### Screening films with (10-10) faces that contain sulfur for a chosen electron affinity

The question in this part is which of 8 films with (10-10) faces that contain sulfur has an electron affinity of 3.7 eV, within 0.1 eV, where the electron affinity is calculated for one candidate at a time with PBEsol in GPAW 26.7.0. From earlier calculations, the mean nearest-neighbour distance is available for every candidate, as shown in the following table.

| candidate | crystal structure | film | mean nearest-neighbour distance (Å) |
|---|---|---|---|
| Pb3SeS2(10-10) | P-3m1 | 11.0 Å | 2.76 |
| Sn2PbSe2S(10-10) | P-3m1 | 3.6 Å | 2.65 |
| LiGaS2(10-10) | P-3m1 | 15.3 Å | 2.46 |
| HgS(10-10) | P3_221 | 8.3 Å | 2.37 |
| Zn3SeS2(10-10) | – | 10 Å, Se at the surface | 2.31 |
| Zn3TeS2(10-10) | – | 10 Å, Te at the surface | 2.34 |
| BeS(10-10) | wurtzite | 8.9 Å | 2.04 |
| ZnS(10-10) | – | 10 Å, S at the surface | 2.26 |

For films with (10-10) faces that contain sulfur, earlier results indicate that a larger mean nearest-neighbour distance usually goes together with a larger electron affinity. This helped in deciding which candidate to try. Starting with LiGaS2(10-10), the electron affinity comes out as 5.0 eV. The result is too high, which points to a smaller mean nearest-neighbour distance. The next candidate is therefore ZnS(10-10), with a mean nearest-neighbour distance of 2.26 Å, and it gives 3.7 eV. This value is sufficiently close to the target, so this crystal is the one the search was aiming for.